Target: an in-plane stress of 0.30 GPa for GeSnSe2 (R-3m), within 0.07 GPa. Setting varied: biaxial strain in the (0001) plane. Method: PET-OMAD-S in UPET. For this question, the choice is limited to -1, -0.5, +0.5 and +1 %, since those are the only settings at which runs are possible.

A first calculation at +1 % returns 0.63 GPa.

At this point the result is too high. It is known that more stretching needs more tensile stress. Following that, the next run uses −0.5 %, and the value there is −0.44 GPa.

Fitting a straight line to the last two runs gives about +0.54 %. The nearest available setting, +0.5 %, yields 0.31 GPa.

That result is close enough to the target, and the search ends.